### Choosing the strain along [001] under uniaxial stress for a wanted mean nearest-neighbour distance of Si5C (I-4m2)

Question: at which strain along [001] under uniaxial stress does the mean nearest-neighbour distance of Si5C (I-4m2) reach 2.177 Å, within 0.001 Å? Calculations with optB88-vdW in CP2K answer it. We can run at -2, -1, 0, +1 and +2 % only.

The search starts at 0 %, which gives 2.179 Å. Stretching a crystal usually moves its atoms apart. With the current value too high, the next setting is -2 %, which yields 2.173 Å. Drawing a straight line through the last two results puts the target near -0.7 %. The closest available setting is -1 %, which gives 2.176 Å. That is close enough to the target of 2.177 Å, and the search stops after three runs.